**The volume per atom of crystals of space group C2/m and the closest match to a target**

Among 9 crystals of space group C2/m, which one reaches a volume per atom of 11.48 Å³ within 0.70 Å³? LDA calculations in CP2K 2026.2 test one candidate at a time.

The mean atomic mass of the candidates, known in advance, is listed below.

| candidate | mean atomic mass (u) |
|---|---|
| Zn2Sn3O8 | 47 |
| Bi4Te3S3 | 131 |
| Cd2Sn3O8 | 55 |
| GeSn2Te4 | 117 |
| GaIn3Cu4O8 | 50 |
| Y2GeI2 | 101 |
| Zn6Te5Se | 92 |
| CaMg2Hg3O6 | 66 |
| In4GeO8 | 51 |

Among crystals of space group C2/m, a higher mean atomic mass has mostly gone with a larger volume per atom in earlier results, and the search uses this as a guide.

For the first candidate, Cd2Sn3O8, the volume per atom comes out as 13.21 Å³. Since the value lies above the target, Zn2Sn3O8 is chosen next for its lower mean atomic mass of 47 u. It yields 11.97 Å³. This crystal meets the target of 11.48 Å³ within the tolerance and is the one that was looked for.